The goal is a Debye temperature of 505 K, within 7 K, among 12 crystals of space group P4/mmm that contain ruthenium. We calculate candidates one by one with PET-OMat-S in UPET 0.3.1.

The following table gives the volume per atom of the candidates, taken from earlier calculations.

```
candidate    volume per atom (Å³)
Zn2Ru4GeSn                 14.607
Ni3PtRu4                   12.947
TiRu2Mo                    14.722
Al6Co3PtRu2                12.836
FeRu                       12.223
CoRu                       12.165
Al4Ni3Ru                   12.432
Al6Cu3PtRu2                13.644
RuW                        15.024
Ru2WMo                     14.923
NiPt2Ru                    14.292
Al4Co4NiRu                 11.925
```

Among crystals of space group P4/mmm that contain ruthenium, a larger volume per atom mostly goes with a lower Debye temperature, according to earlier results. This guides which candidate we try.

The first candidate is Al6Co3PtRu2, and its Debye temperature comes out as 473 K.

Since the value is too low, we try FeRu, which has a smaller volume per atom (12.223 Å³). It gives 496 K.

A straight line through the last two results puts the target at a volume per atom of about 11.983 Å³. Of the crystals left, Al4Co4NiRu comes nearest, with 11.925 Å³. It gives 532 K.

From the last two points, a straight line gave about 12.149 Å³ for the volume per atom at the target. CoRu, with 12.165 Å³, was nearest among those left and gave 506 K.

The search therefore ends with this crystal as the one we are looking for.